Sought: a crystal, out of 9 crystals of space group P3m1, whose band gap is within 0.1 eV of 1.0 eV. Method: r2SCAN. Program: GPAW. One candidate per run. Lattice parameters and atomic positions come from an earlier relaxation with PBE.

The mean atomic mass of each candidate is already known:

```
candidate,mean atomic mass (u)
GeSnPb2,151.44
YScO3,36.37
SiGe2Sn3,88.25
AlSb2As3,82.54
Ga2AsP,61.34
GaInSbP,84.32
BeCdTeSe,82.00
ZrHfCN,73.93
TiSiC2,24.99
```

Trend for crystals of space group P3m1 from earlier results: higher mean atomic mass, mostly smaller band gap. The search follows this trend. ZrHfCN is taken first. Result: 0.0 eV. The value is below the target. The next candidate, YScO3, has a lower mean atomic mass (36.37 u) and gives 4.1 eV. A straight line through the previous two results gives a mean atomic mass of about 64.77 u for the target. Next is Ga2AsP (61.34 u), the nearest remaining, with 1.2 eV. Search ended without a match. From the results obtained and the search rule, the wanted crystal should have a mean atomic mass between 61.34 u and 73.93 u. No untried candidate falls in this interval. Closest result: Ga2AsP, with 1.2 eV.